Among 8 crystals that contain lanthanum, we looked for a crystal whose mean nearest-neighbour distance came to 2.9111 Å, to within 0.0300 Å, running PBE in the unnamed code for one candidate at a time. The mean atomic mass of every candidate was already known and was listed as follows.

\begin{tabular}{lrr}
\hline
candidate & structure & mean atomic mass (u) \\
\hline
La4BiSb3 & Pm-3m & 141 \\
La2BiClF2 & P4mm & 93 \\
LaZnNi2Si & I4mm & 70 \\
La7Rh3 & P6\_3mc & 128 \\
Ba2LaSbO6 & R-3 & 63 \\
LaHS & P4/nmm & 57 \\
LaTiAl2O6 & R32 & 34 \\
La2O3 & Ia-3 & 65 \\
\hline
\end{tabular}

Earlier work on crystals that contain lanthanum had shown that a higher mean atomic mass mostly meant a larger mean nearest-neighbour distance, so we chose accordingly. The search began with La2O3, at 2.4276 Å. The value was too low. Next came La2BiClF2, a crystal with a higher mean atomic mass (93 u), and it gave 2.7668 Å. It was too low, so we went for a crystal with a higher mean atomic mass. That was La7Rh3, at 128 u, and it came out at 2.9091 Å. So this crystal was the one, and the search ended.